We search for the strain along [0001] under uniaxial stress that brings the band gap of Al2InSb3 (P3m1) to 0.694 eV within 0.006 eV, using PBEsol in VASP 6.6.1. Runs are available at -0.5, 0, +0.5 and +1 % and at no other setting.

A first calculation at 0 % gives 0.658 eV.
This is too low, and one run does not show which way to go, so we try +1 % next. It gives 0.578 eV.
Drawing a straight line through the last two results places the target near -0.45 %. We take -0.5 %, the nearest setting we can use, and obtain 0.691 eV.
The result lies within the tolerance, which ends the search after three runs.